A search over crystals that contain molybdenum for a given Young's modulus

Calculations with PET-OMat-S in UPET are used to identify which of 13 crystals that contain molybdenum has a Young's modulus of 64 GPa, to within 10 GPa. They are done one candidate at a time.

For each candidate, the volume per atom has already been calculated. These values are collected in the following table.

```
candidate	volume per atom (Å³)
Cr2WMoN4 (P3m1)	9.3
BaCaWMoO8 (I-4)	15.6
Ni5IrWMo (Amm2)	12.4
Mo3Si3C5 (Cm)	10.5
W2Mo2Si7Ge (P4mm)	13.8
ZrNb2MoN4 (P3m1)	11.2
HfMoSiC (R3m)	14.3
TaNb4W8Mo (Amm2)	16.8
ZrNbMo2N4 (P2/m)	10.9
Nb5Mo3 (R32)	17.7
K2HfMoO6 (P4/mmm)	13.4
Ta3Mo5 (Im-3m)	16.6
Ta3W2MoN6 (P3)	11.2
```

For crystals that contain molybdenum, earlier results indicate that a larger volume per atom mostly goes with a lower Young's modulus, and the choice of candidates is guided by this.

The search opens with Mo3Si3C5. Its Young's modulus is 261 GPa.

Since the value lies above the target, HfMoSiC follows, with its larger volume per atom of 14.3 Å³. It yields 112 GPa.

A linear estimate from the last two results suggests a volume per atom of about 15.5 Å³. The closest remaining candidate is BaCaWMoO8, at 15.6 Å³, which yields 63 GPa.

Since this is within the tolerance, this crystal is the one that was looked for.